The question is which of 10 crystals of space group Pmc2_1 has a volume per atom of 13.399 Å³. A tolerance of 0.100 Å³ is allowed. Each candidate is calculated one at a time with SevenNet-0 in SevenNet 0.13.0.

For every candidate, the mean atomic mass is already known. It is listed below.

| candidate | mean atomic mass (u) |
|---|---|
| AlNi2As | 54.8 |
| ZrWSi2 | 82.8 |
| Ga2FeCo | 63.6 |
| Ni4Si3Ge | 49.0 |
| PdPtSi2 | 89.4 |
| PtRuSiGe | 99.2 |
| MgZnO2 | 30.4 |
| InAlN2 | 42.5 |
| VCo2NiSi2 | 47.3 |
| Cd2TeSe | 107.8 |

Earlier results for crystals of space group Pmc2_1 show a pattern. Those with a higher mean atomic mass mostly have a larger volume per atom. This guides the choice.

1. VCo2NiSi2 is calculated first. Its volume per atom is 11.654 Å³.
2. The value falls short of the target. We pick a higher mean atomic mass. Ni4Si3Ge has 49.0 u and yields 12.555 Å³.
3. Too low. The next candidate needs a higher mean atomic mass. We take AlNi2As, at 54.8 u. The result is 13.468 Å³.

That is the crystal we wanted. The search took three runs.